The volume per atom of Ag (hcp) is to be brought to 16.27 Å³ (tolerance 0.03 Å³) by varying the pressure. Each run uses PBEsol in the unnamed plane-wave code. Only the following settings are open for runs: 0, 1.5, 3 and 4.5 GPa.

The first calculation, at 4.5 GPa, yields 16.11 Å³.

So far the value is too low. The next run uses 3 GPa, chosen because pressure lowers the volume per atom. It gives 16.28 Å³.

The target was 16.27 Å³, and this result is within tolerance. Done.

The interpolated setting for exactly 16.27 Å³ is about 3.09 GPa.